Which of 11 crystals that contain zinc has a volume per atom of 16.703 Å³, within 0.400 Å³? The volume per atom is calculated with PET-MAD-S 1.6 in UPET 0.3.1, one candidate at a time. Each candidate with its known mean atomic mass:

| candidate | structure | mean atomic mass (u) |
|---|---|---|
| Zn4CdSeS4 | Cm | 58.11 |
| Mg3ZnSe2S2 | Pm | 45.04 |
| Zn3Hg3Se2S4 | P3m1 | 90.34 |
| SrTiZn6Ge3 | P-6 | 67.79 |
| ZnTl3 | Imm2 | 169.63 |
| ZnCd2Te3 | Cc | 112.17 |
| Zn2Ge2SbAsP2 | P1 | 66.83 |
| Li2ZnAl | F-43m | 26.56 |
| Li3ZnSn | R3m | 40.98 |
| ZnAlCuSb2 | Pmmm | 79.89 |
| Mg3Zn3Se2S4 | R3 | 46.27 |

Earlier results for crystals that contain zinc show that those with a higher mean atomic mass mostly have a larger volume per atom. This trend guides the choice of candidates, and it applies only to crystals that contain zinc.

1. The first candidate is Mg3ZnSe2S2, with a volume per atom of 23.559 Å³.
2. Above target, so a lower mean atomic mass is needed. Li2ZnAl, at 26.56 u, gives 14.737 Å³.
3. Drawing a straight line through the last two results gives a mean atomic mass near 30.68 u. Li3ZnSn, with 40.98 u, is the closest left and gives 16.687 Å³.

With this result the crystal meets the target of 16.703 Å³, after three runs in all.